At which biaxial strain in the (001) plane does the band gap of SnO2 (rutile) come to 3.65 eV, within 0.02 eV? The question was answered with PBE0@PBE calculations carried out in GPAW. The calculations start from structures that had already been relaxed with PBEsol. Runs are available at -1, 0, +1 and +2 % and at no other settings, which means the setting in question can only be one of these.

The first run, at +1 %, gives 3.44 eV. Since the value is too low and one run cannot indicate the direction, a second calculation is carried out at -1 %, with a result of 3.65 eV. Since the value is within the tolerance, the search ends at this run, having used two runs in total.